### Finding the strain along [001] under uniaxial stress that gives BaSnO3 (cubic perovskite) the wanted uniaxial stress

We want to find the strain along [001] under uniaxial stress at which BaSnO3 (cubic perovskite) has a uniaxial stress of −1.23 GPa, within 0.20 GPa. The runs are done with PBEsol in VASP. Keep in mind that calculations are available only at -1, -0.5, +0.5 and +1 %, so the answer has to be one of these settings.

A first run at +0.5 % gives 1.20 GPa. So far the result is too high. Recall that more stretching needs more tensile stress. Following that, we try −1 % next and obtain −2.57 GPa. From the last two runs, a linear estimate gives roughly −0.47 %. The closest available choice is −0.5 %, where we find −1.26 GPa. That is close enough to the target of −1.23 GPa, and the search ends after three runs.